This exercise finds the biaxial strain in the (100) plane giving Ge3Sn (P-4m2) a density of 5.13 g/cm³, within 0.01 g/cm³. All runs are optB88-vdW calculations in VASP. Only the settings -1, 0, +1 and +2 % are available for runs.

The search begins at +1 %, with a result of 5.05 g/cm³.

The value so far is too low. Since stretching a crystal usually lowers its density, the next run uses -1 %. It gives 5.20 g/cm³.

A straight line through the last two runs reaches the target at about -0.1 %. The nearest available setting is 0 %, which gives 5.13 g/cm³.

The value is close enough to the target, so the search ends after three runs.